### The ionisation energy of films with (100) faces and the selection of a candidate

Calculations with PBEsol in GPAW were made one candidate at a time to find which of 14 films with (100) faces had an ionisation energy of 4.8 eV, with a tolerance of 0.1 eV.

Previous calculations supplied the band gap of all candidates, which are set out in the following table.

\begin{tabular}{lrrr}
\hline
candidate & crystal structure & film & band gap (eV) \\
\hline
Nb2O5(100) & Pmmn & 9.5 Å & 2.0 \\
GaIn4Sb5(100) & Imm2 & 9.1 Å & 0.7 \\
Hf3S2O4(100) & – & 8 Å, S at the surface & 1.5 \\
Mg3ZnCd2O6(100) & – & 13 Å, Cd at the surface & 0.5 \\
BaSrHf2O6(100) & I-42m & 8.7 Å & 3.6 \\
GaIn2Sb3(100) & Imm2 & 4.5 Å & 1.0 \\
Ag3PS4(100) & Pmn2\_1 & 11.3 Å & 1.7 \\
MgSiO3(100) & C2/m & 15.5 Å & 3.3 \\
ZrTiO4(100) & C2/m & 6.1 Å & 3.7 \\
Ga3Sb2As(100) & I-4m2 & 8.5 Å & 0.4 \\
Cd2SeS(100) & Pmn2\_1 & 4.2 Å & 2.0 \\
LaCuTeO(100) & P4/nmm & 10.3 Å & 1.1 \\
In4AsPN2(100) & – & 8 Å, As at the surface & 0.9 \\
SrZrO3(100) & Pnma & 5.8 Å & 3.4 \\
\hline
\end{tabular}

Previous results had indicated that, among films with (100) faces, a larger band gap usually meant a higher ionisation energy, and candidates were chosen with this in view.

1. For Cd2SeS(100), the first candidate, the ionisation energy was 5.8 eV.
2. This was too high, so a crystal with a smaller band gap was taken next: In4AsPN2(100), whose band gap was 0.9 eV. It gave 5.2 eV.
3. The result exceeded the target, and a candidate with a smaller band gap was chosen, Mg3ZnCd2O6(100) at 0.5 eV. This gave 4.8 eV.

This met the target: Mg3ZnCd2O6(100) gave 4.8 eV, and no further candidates were needed.